**Locating the pressure at which SrTiO3 (cubic perovskite) reaches a target lattice parameter a**

This section describes a search: at which pressure does the lattice parameter a of SrTiO3 (cubic perovskite) come to 3.77 Å, within 0.01 Å? The calculations were done with PET-OMAD-S, using UPET. The choice is limited to 0, 5, 10 and 20 GPa. Runs at other settings are not possible.

Our starting point is 0 GPa, which gives 3.89 Å. The result so far is too high, and pressure usually shortens the lattice parameters. On that basis the search continues with 5 GPa, which returns 3.86 Å.

Drawing a straight line through the last two results, we expect the target at about 20.0 GPa. The nearest setting we can use is 20 GPa, and it gives 3.77 Å. This meets the target of 3.77 Å within the tolerance, so no further runs are needed.